We want a crystal with a Young's modulus of 169.29 GPa, to within 6.00 GPa, from a list of 13 crystals that contain antimony. The calculations, with SevenNet-l3i5+D3(BJ) in SevenNet, go one candidate at a time. For each of the candidates, the volume per atom is known from previous calculations:

<table>
<tr><th>candidate</th><th>structure</th><th>volume per atom (Å³)</th></tr>
<tr><td>Ta6NbSbN8O8</td><td>P1</td><td>13.661</td></tr>
<tr><td>SbAsTe2S</td><td>C2/m</td><td>26.545</td></tr>
<tr><td>B5SbAs2P2</td><td>Imm2</td><td>13.393</td></tr>
<tr><td>Bi2Sb2Te2Se3S</td><td>Cm</td><td>28.254</td></tr>
<tr><td>Sb2TeSe4</td><td>C2/m</td><td>31.490</td></tr>
<tr><td>Mg3Sb2</td><td>P-3m1</td><td>25.491</td></tr>
<tr><td>Al3InSbAs3</td><td>Cm</td><td>25.828</td></tr>
<tr><td>BiSbSe3</td><td>R3m</td><td>27.011</td></tr>
<tr><td>NaLiNbSbO6</td><td>R3</td><td>11.311</td></tr>
<tr><td>SiSbTe3</td><td>R-3</td><td>30.673</td></tr>
<tr><td>TaBi2SbO8</td><td>P2/c</td><td>15.786</td></tr>
<tr><td>AlGaIn2Sb4</td><td>Cm</td><td>31.698</td></tr>
<tr><td>TaSbO5</td><td>P2/m</td><td>13.923</td></tr>
</table>

In earlier results for crystals that contain antimony, the volume per atom and the Young's modulus have mostly moved in opposite directions, so that a larger volume per atom meant a lower Young's modulus. The search follows this trend.

We start with B5SbAs2P2. Its Young's modulus is 183.71 GPa.

Too high, so we move to a larger volume per atom. The choice is TaBi2SbO8, whose volume per atom is 15.786 Å³, and its result is 94.79 GPa.

A linear estimate from the two latest results suggests a volume per atom of roughly 13.781 Å³. Among those not yet tried, Ta6NbSbN8O8 is nearest, with 13.661 Å³. Its result is 169.04 GPa.

The value now falls within the accepted range around the target, so this is the crystal the search was after.